## Finding a crystal with a chosen minimum direct gap among crystals with the wurtzite structure

Which of 10 crystals with the wurtzite structure has a minimum direct gap of 3.251 eV, within 0.100 eV? To find out, I calculated the minimum direct gap for one candidate at a time. I used PBEsol in ABINIT. The atomic positions and cells were relaxed with PBE beforehand.

Each candidate has a known mean atomic mass. These values are given below.

```
candidate  mean atomic mass (u)
ZnS                        48.7
ZnSe                       72.2
MgSe                       51.6
SiGe                       50.4
SiC                        20.0
MgO                        20.2
AlSb                       74.4
CdS                        72.2
MgS                        28.2
AlN                        20.5
```

We use a trend to guide the search. For crystals with the wurtzite structure, earlier results link a higher mean atomic mass to a smaller minimum direct gap in most cases.

1. First, ZnSe is calculated. The result is 1.067 eV.
2. Since the value is too low, the search moves to a lower mean atomic mass. The next candidate is MgS, with 28.2 u. It gives 3.216 eV.

The search ends with MgS. Its value of 3.216 eV meets the target.